### Finding the strain along [11-20] under uniaxial stress that gives MgAl2C2 (P-3m1) its wanted volume per atom

At which strain along [11-20] under uniaxial stress does the volume per atom of MgAl2C2 (P-3m1) reach 11.49 Å³, within 0.01 Å³? Calculations with PBEsol in GPAW answer this. The available runs use -1, 0, +1 and +2 %, and nothing lies in between.

The search begins at 0 %, which gives 11.44 Å³. At this point the value is too low. The next run uses +1 %, because stretching a crystal usually gives it more volume, and it gives 11.49 Å³. That is close enough to the target of 11.49 Å³, and the search ends here.